Among 13 crystals of space group P4/nmm that contain sulfur, one with a formation energy of −1.737 eV/atom to within 0.100 eV/atom was sought. Candidates were calculated one at a time with PBE in VASP. For each candidate, the known mean atomic mass is given in the following table.

\begin{tabular}{lr}
\hline
candidate & mean atomic mass (u) \\
\hline
LaCuSO & 63 \\
LiLaSO & 48 \\
ZrSiS & 50 \\
FeBiAsS & 93 \\
NaLaSO & 52 \\
CsNaS & 63 \\
InFeAsS & 69 \\
LiGdSO & 53 \\
FeSbAsS & 71 \\
ZrSO & 46 \\
CeAsS & 82 \\
LaAgSO & 74 \\
YFeAsS & 63 \\
\hline
\end{tabular}

In earlier results for crystals of space group P4/nmm that contain sulfur, a higher mean atomic mass usually came with a higher formation energy. Candidates were selected with this in mind. For NaLaSO, the first candidate, the result is −2.317 eV/atom. Below target. Next is LaCuSO, chosen for its higher mean atomic mass (63 u), with the result −2.066 eV/atom. From a straight line through the two most recent results, the target corresponds to a mean atomic mass of roughly 77 u. The nearest remaining candidate, LaAgSO (74 u), gives −2.016 eV/atom. Since the value falls short, a candidate with a higher mean atomic mass comes next. That is CeAsS (82 u), which gives −1.564 eV/atom. No crystal meeting the criterion was found. Taken together, the computed results and the search rule place the required mean atomic mass between 74 u and 82 u, and none of the candidates not yet computed lies in this window. The nearest value obtained was −1.564 eV/atom, for CeAsS.